We seek, among 16 crystals of space group P6_3mc that contain phosphorus, a crystal with a formation energy of −1.07 eV/atom to within 0.10 eV/atom. Each candidate is calculated in turn with PBE, using VASP 6.6.1. Previous calculations have already established the volume per atom of the candidates, and these values are listed here.

```
candidate   volume per atom (Å³)
GaPb3PO7                   16.92
CaIn2AsP                   26.48
Ca3Mg3FeP4                 20.46
Al3GaP4                    20.87
MgIn2SbP                   26.93
Na3Nd3CoP4                 22.62
Sr3GaPO7                   16.63
VBi6P4                     30.11
Ba3GaPO7                   18.49
BaIn2SbP                   33.06
Al3GaPN3                   13.05
CaIn2BiP                   30.34
Na6MnP4                    22.68
Na6MnAs3P                  24.40
Ho3Sc3MnP4                 19.60
AlGa2P3                    20.87
```

Previous calculations on crystals of space group P6_3mc that contain phosphorus indicate that the formation energy is mostly higher where the volume per atom is larger. This relation, limited to crystals of space group P6_3mc that contain phosphorus, is used to choose the next candidate.

Taking Ca3Mg3FeP4 as the first candidate, we obtain a formation energy of −0.74 eV/atom. To bring the result down, a crystal with a smaller volume per atom is chosen, namely Ba3GaPO7 at 18.49 Å³, and it yields −2.60 eV/atom. A straight line through the last two results puts the target at a volume per atom of about 20.11 Å³. Of the candidates left, Ho3Sc3MnP4 comes nearest, with 19.60 Å³, and it gives −1.02 eV/atom. That agrees with −1.07 eV/atom within the tolerance, so this crystal is the one we were looking for.